Finding a crystal with a set minimum direct gap among crystals of four elements

Using PBE in CP2K, I calculate the minimum direct gap of one candidate at a time, looking among 15 crystals of four elements for a value of 2.98 eV within 0.10 eV.

The table below lists the formation energy of every candidate, taken from earlier calculations.

```
candidate,structure,formation energy (eV/atom)
AlGaN2O8,C2,-0.73
Sr2ScNbO6,I4/m,-3.13
Sr2HfPbO6,P4/mmm,-2.48
Mg2Zn3CdO6,P3m1,-1.70
CaMg2CdS4,Cm,-1.30
ZrHf2TiSe8,I-42m,-1.01
MgZnSiSe4,C2/m,-0.50
NbCuWO6,R3,-2.01
ZrTiGe2O8,Immm,-2.33
AlInCu2O4,C2/m,-1.50
SnPb4Te2Se3,R3m,-0.47
ScAl6InN8,R-3m,-1.07
Sr2ScNbO6,Pmm2,-3.07
KLiTa2O6,R3,-2.72
LuYAl2O6,P-3m1,-3.22
```

For crystals of four elements, earlier results show formation energy and minimum direct gap mostly moving in opposite directions: a higher formation energy usually means a smaller minimum direct gap. I pick candidates accordingly.

1. My first run is for Mg2Zn3CdO6. The minimum direct gap is 0.50 eV.
2. Below the target, so the next candidate should have a lower formation energy. LuYAl2O6, at −3.22 eV/atom, gives 3.88 eV.
3. The linear estimate from the last two runs is a formation energy near −2.82 eV/atom. The closest remaining candidate is KLiTa2O6, at −2.72 eV/atom. It gives 2.72 eV.
4. A linear estimate places the target at about −2.83 eV/atom in formation energy. Among the remaining crystals, Sr2ScNbO6 (Pmm2) (−3.07 eV/atom) is nearest. Its result is 1.61 eV.
5. The result of Sr2ScNbO6 (Pmm2) moved away from the target, against the rule of thumb, so the formation energy is not all that counts. Since the value falls short, I move to a lower formation energy and choose Sr2ScNbO6 (I4/m) (−3.13 eV/atom). The result is 2.93 eV.

The result is close enough to 2.98 eV. I take this crystal as the answer.